## Finding the strain along [010] under uniaxial stress that gives CuAuSn8 (C222) a chosen density

The aim is to find the strain along [010] under uniaxial stress at which the density of CuAuSn8 (C222) reaches 7.894 g/cm³, within 0.004 g/cm³. Calculations with SevenNet-0 in SevenNet answer this. Only the settings -1.6, -0.8, 0, +0.8 and +1.6 % are accessible in the calculations.

At +1.6 %, the result is 7.851 g/cm³. It is known that stretching a crystal usually lowers its density. With the current value too low, this fixes the side on which the next setting lies. The run at +0.8 % gave 7.873 g/cm³. Drawing a straight line through the last two points places the target near +0.04 %. At 0 %, the nearest setting, the result is 7.894 g/cm³. With this result, the target of 7.894 g/cm³ is met within the tolerance. The search is complete.